**Which number of layers gives ZnGeBr6 (R3) the minimum direct gap we want?**

At which number of layers does the minimum direct gap of ZnGeBr6 (R3) reach 1.33 eV, within 0.01 eV? I answer this with PBEsol+D3 calculations in SIESTA. You can choose among 1, 2, 3 and 5 layers, since these are the settings at which runs can be done.

I begin with 2 layers, which yields 1.26 eV. The value is below the target. With a single run I cannot tell the direction, so I try 5 layers next and get 1.12 eV. The last step went the wrong way, so I try 1 layer, on the other side. This gives 1.33 eV. That is close enough to 1.33 eV, and the search ends.